Finding the biaxial strain in the (100) plane at which ScGe (Cmcm) has a given strain normal to the plane

Find the biaxial strain in the (100) plane for which the strain normal to the plane of ScGe (Cmcm) equals −0.33 %, within 0.07 %. The calculations use PBEsol and run in GPAW. Only the following settings can be computed: -1, -0.5, +0.5 and +1 %.

The first run is at −0.5 %. It gives 0.37 %. The value so far is too high. We know that a crystal that is stretched in a plane usually gets thinner across it. So the next setting is +0.5 %, on the side this points to. It gives −0.36 %. That is within the tolerance, and no further run is needed.